Using PET-MAD-S 1.6 in UPET, we calculate the density of 13 crystals of space group P2 that contain silicon one after the other until one of them comes within 0.10 g/cm³ of 7.88 g/cm³.

Below are the candidates together with their known mean atomic mass.

```
candidate    mean atomic mass (u)
HfSiO4                      45.10
TiTaNbSi6                   54.47
WSiGeO6                     42.28
ZrSiGeO6                    31.99
TaNbMoSi6                   59.81
Si10GeSn5                   59.19
ZrHfSiO6                    43.75
TiTaMoSi6                   54.81
ZrTaWSi6                    69.39
NbVMoSi6                    45.37
ZrTiNb4Si12                 47.10
ZrTiV4Si12                  37.77
TiNbMoSi6                   45.03
```

In crystals of space group P2 that contain silicon, as earlier results show, the density is mostly higher when the mean atomic mass is higher. This served as our guide in the search.

1. First we calculate ZrHfSiO6 and obtain 3.52 g/cm³.
2. Too low, so we move to a higher mean atomic mass. The candidate ZrTaWSi6 has 69.39 u and gives 7.91 g/cm³.

This is within the tolerance of the target value, so this crystal is the one we wanted and no further candidates need to be checked.